At which biaxial strain in the (0001) plane does the net spin moment per atom of BiFeO3 (R3c) come to 0.679 μB, within 0.006 μB? Calculations with RPBE, run in GPAW 26.7.0, are used to answer this. Relaxation of the structures was done earlier, with PBE, a different method. Calculations are possible at -4.5, -3, -1.5 and 0 % and at no other setting.

First, 0 % is tried, giving 0.791 μB. An extreme setting was used first and produced a result above the target. Only one side of the range is left to search. -1.5 % gave 0.762 μB.

A straight line through the two latest results meets the target at about -5.8 %. The setting -4.5 % is taken as nearest and gives 0.662 μB. A run at -3 % follows, between -4.5 % and -1.5 %, whose results enclose the target. It gives 0.678 μB. The target of 0.679 μB is met within the tolerance. The search is complete after four runs.